Solving for biaxial strain in the (110) plane: the volume per atom of CoSi2 (fluorite)

At which biaxial strain in the (110) plane does the volume per atom of CoSi2 (fluorite) reach 12.364 Å³, within 0.020 Å³? PBEsol calculations in Quantum ESPRESSO 7.5 answer this. Runs are possible at -2.25, -1.5, -0.75 and 0 %, and at no other setting.

We start at 0 % and obtain 12.481 Å³.
The current result is too high. We use the fact that stretching a crystal usually gives it more volume and choose -0.75 % as the next setting. This run gives 12.373 Å³.
We accept this result, since it falls within the tolerance around the target 12.364 Å³. The search ends after two runs.